# The pressure needed for a set lattice parameter a of ZrSe2 (CdI2 type)

Goal: the pressure at which ZrSe2 (CdI2 type) has a lattice parameter a of 3.6743 Å, within 0.0040 Å. Calculations with LDA in CP2K. Runs are possible only at 0, 1.5, 3 and 4.5 GPa.

The first setting, 0 GPa, gives 3.7062 Å. Pressure usually shortens the lattice parameters. With the value too high, this points to 3 GPa, which gives 3.6442 Å. A straight line through the last two results points to about 1.5 GPa. 1.5 GPa is the nearest setting and gives 3.6740 Å. This lies within tolerance. No further runs are needed.